The minimum direct gap of Cd2PbSe2S (P-3m1) versus the biaxial strain in the (0001) plane, and where it meets the target

The question is at which biaxial strain in the (0001) plane the minimum direct gap of Cd2PbSe2S (P-3m1) reaches 0.739 eV, within 0.010 eV. I answered it with calculations using PBE in VASP. Runs were only possible at 0, +1.2, +2.4 and +3.6 %, so the answer is limited to those points.

First try: +1.2 %, which gives 0.835 eV. That is too high, and one run doesn't show which way to go, so the second run is at 0 %. It gives 0.931 eV. The last two results, joined by a straight line, hit the target at roughly +2.4 %. So next is +2.4 %, giving 0.744 eV. That is within tolerance of the target, so the search stops here.

All runs in one place, in the order they were done:

\begin{tabular}{lr}
\hline
strain (\%) & minimum direct gap (eV) \\
\hline
1.2 & 0.835 \\
0 & 0.931 \\
2.4 & 0.744 \\
\hline
\end{tabular}